This part of the work searches over biaxial strain in the (001) plane for Y3Sc4N7 (Cm) until its mean nearest-neighbour distance matches 2.2376 Å to within 0.0030 Å, using PBE calculations in Quantum ESPRESSO. For now, the set of settings we can run is limited to -3, -2, -1 and 0 %.

First up is the run at 0 %, which gives 2.2783 Å.

Our current value is too high, and stretching a crystal usually moves its atoms apart. That tells us which side to search, so the next setting was -1 %, giving 2.2633 Å.

A straight line through the last two runs reaches the target at about -2.7 %. The nearest setting we can use is -3 %, which gives 2.2304 Å.

Since the target falls between what we got at -3 % and at -1 %, the next run is at -2 %, between the two. The result is 2.2473 Å.

We have run out of settings to try. -3 % and -2 % sit next to each other and their results straddle 2.2376 Å, but neither is close enough. The better of the two is -3 %, giving 2.2304 Å. A linear estimate places the target near -2.6 %.